**Screening crystals that contain aluminium for a wanted minimum direct gap**

The task is to pick, from 13 crystals that contain aluminium, a crystal whose minimum direct gap is 2.061 eV, within 0.100 eV. The minimum direct gap is computed with PBEsol+U in VASP, one candidate after another.

The volume per atom values below come from earlier calculations, one for each candidate.

| candidate | structure | volume per atom (Å³) |
|---|---|---|
| ZnAl2Se4 | I-42m | 23.3 |
| AlGaCu2Te4 | I-4 | 26.9 |
| LuAl2BiO6 | P4/mmm | 10.1 |
| ScAlCu2O4 | C2/m | 11.2 |
| LuScAl2O6 | P4/mmm | 9.5 |
| BaHfAl2O6 | R32 | 10.7 |
| AlGaCu2Se4 | I-4 | 21.4 |
| ScZnAlO4 | R3m | 10.6 |
| ZnAlPSe | R3m | 21.1 |
| AlCuAsCl | R3m | 21.3 |
| AlCuO2 | P6_3/mmc | 9.9 |
| BaZrAl2O6 | R32 | 10.7 |
| AlGaCu2O4 | C2/m | 10.4 |

Among crystals that contain aluminium, the earlier results show a trend: a larger volume per atom mostly comes with a smaller minimum direct gap. This tells us where to look.

For the first calculation I took AlGaCu2O4. The result is 2.242 eV. The value is above the target. A crystal with a larger volume per atom is needed, so I took ScAlCu2O4 (volume per atom of 11.2 Å³), and it gives 2.674 eV. With ScAlCu2O4 the value went the wrong way, contrary to the expected trend. The volume per atom clearly does not determine everything. Since the result is too high, I moved to a crystal with a larger volume per atom, namely ZnAlPSe (21.1 Å³), which gives 2.174 eV. From a straight line through the two most recent results, the target should sit at a volume per atom of about 23.3 Å³. The best match left is ZnAl2Se4 at 23.3 Å³, giving 2.072 eV. So this is the one, and the search ends after four runs.